## Tuning the density of Mo (bcc) by strain along [111] under uniaxial stress

The goal is a density of 10.54 g/cm³ for Mo (bcc), within 0.01 g/cm³. We vary the strain along [111] under uniaxial stress and calculate with LDA in VASP 6.6.1. Calculations are available only at -1.2, 0, +1.2 and +2.4 %.

The search begins at +1.2 %, with a result of 10.50 g/cm³.

The value so far is too low. Since stretching a crystal usually lowers its density, the next run uses -1.2 %. It gives 10.59 g/cm³.

A straight line through the last two points meets the target near +0.1 %. We take 0 %, the nearest setting, which gives 10.54 g/cm³.

The result lies within the tolerance. The search ends after three runs.